**Among crystals that contain silver: a crystal with a target formation energy**

The search is among 10 crystals that contain silver. The target is a formation energy of -1.596 eV/atom, within 0.070 eV/atom. Calculations are made singly, with PBEsol in Quantum ESPRESSO 7.5. The table below gives the known mean atomic mass of every candidate.

```
candidate          mean atomic mass (u)
TaAlCuAg (F-43m)                  94.84
AlInAg2Se4 (I-4)                  84.18
LiAl4Ag3O8 (C2)                   35.40
Hf4Al6AgAu (C2/m)                 98.39
CaAgO2 (Cmme)                     44.99
SrNiAgP2 (I-4m2)                  63.23
MnNiAgGe (F-43m)                  73.53
AlAg2Ir2As (P4mm)                117.01
Y3AgTeSeS3 (P-6)                  75.26
In3Ag5O4 (C2/m)                   78.98
```

For crystals that contain silver, earlier results indicate that mean atomic mass and formation energy mostly rise together. The candidates are chosen with this in mind. The first candidate is MnNiAgGe. Its formation energy comes out as 0.118 eV/atom. Too high a value is found. Next comes LiAl4Ag3O8, whose mean atomic mass is lower, at 35.40 u. The result is -2.079 eV/atom. The target is placed at a mean atomic mass of about 43.78 u by a straight line. The nearest candidate left is CaAgO2, with 44.99 u. It gives -1.632 eV/atom. This crystal meets the requirement. The search is finished after three runs.